# Finding the biaxial strain in the (001) plane at which WMo (CsCl type) reaches a target mean nearest-neighbour distance

The question addressed here is which biaxial strain in the (001) plane brings the mean nearest-neighbour distance of WMo (CsCl type) to 2.7595 Å, to within 0.0020 Å, and it is answered by a series of PBE calculations with Quantum ESPRESSO. Within the present set of calculations, the setting can take only the values -0.75, 0, +0.75 and +1.5 %, and values in between are not accessible.

We begin at 0 %, where the calculation yields 2.7445 Å. As the current result is too low and stretching a crystal usually moves its atoms apart, the search continues on the side this indicates, with +1.5 %. That run gives 2.7629 Å. The target is enclosed by the values at 0 % and +1.5 %. A run at the intermediate setting +0.75 % gives 2.7535 Å. No available setting meets the tolerance. The target of 2.7595 Å lies between the results for the neighbouring settings +0.75 % and +1.5 %, but neither comes close enough. The closer of the two is +1.5 %, with 2.7629 Å, and a straight line between the two results reaches the target at about +1.23 %.